Calculations with PET-OMat-S+D3(BJ) in UPET are used to identify the biaxial strain in the (0001) plane that brings the mean nearest-neighbour distance of Sc2AlIn2N5 (R3m) to 2.2348 Å, within 0.0010 Å. The set of permitted settings comprises -0.8, 0, +0.8 and +1.6 % and nothing beyond these.

A first calculation is carried out at +0.8 % and returns 2.2265 Å. The result so far is too low. The relation that stretching a crystal usually moves its atoms apart determines the side on which the search continues, and the calculation at +1.6 % yields 2.2354 Å. With this result the target of 2.2348 Å is met within the tolerance, and the search is complete. The exact target of 2.2348 Å would, according to interpolation between the runs, be attained at about +1.546 %.